The aim is to find, among 11 films that contain phosphorus, one whose ionisation energy comes to 5.184 eV, within 0.030 eV. I ran PBE in GPAW for one candidate at a time.

Each candidate's band gap is known from earlier calculations and is given in the following table.

| candidate | crystal structure | film | band gap (eV) |
|---|---|---|---|
| AlGa2As2P(010) | Imm2 | 4.0 Å | 1.87 |
| CoP2(010) | P2_1/c | 5.5 Å | 0.37 |
| In3AsP2(100) | I-4m2 | 6.4 Å | 0.60 |
| AlP(10-10) | wurtzite | 10.1 Å | 1.84 |
| AlGa2SbP2(11-20) | P3m1 | 4.1 Å | 1.84 |
| In3SbP2(11-20) | P3m1 | 6.6 Å | 0.61 |
| Al3Sb2P(100) | I-4m2 | 8.5 Å | 0.69 |
| Mg2PBr(11-20) | R3m | 4.2 Å | 1.82 |
| Al2GaP3(11-20) | P3m1 | 7.7 Å | 1.40 |
| In4SbAsP2(010) | Cm | 6.6 Å | 0.55 |
| Ga6AsP5(100) | C2 | 17.6 Å | 1.11 |

Among films that contain phosphorus, the earlier calculations mostly pair a larger band gap with a higher ionisation energy. I applied this rule only to films that contain phosphorus when choosing the next candidate. The first candidate was Al3Sb2P(100). Its ionisation energy came out as 4.847 eV. That is too low, so I moved to a crystal with a larger band gap: Al2GaP3(11-20), at 1.40 eV. It gave 5.665 eV. A straight line through the last two results puts the target at a band gap of about 0.98 eV. Of the candidates left, Ga6AsP5(100) comes nearest with 1.11 eV, and it gave 5.177 eV. Since this result is within the tolerance, I stopped here. This is the crystal the search was for.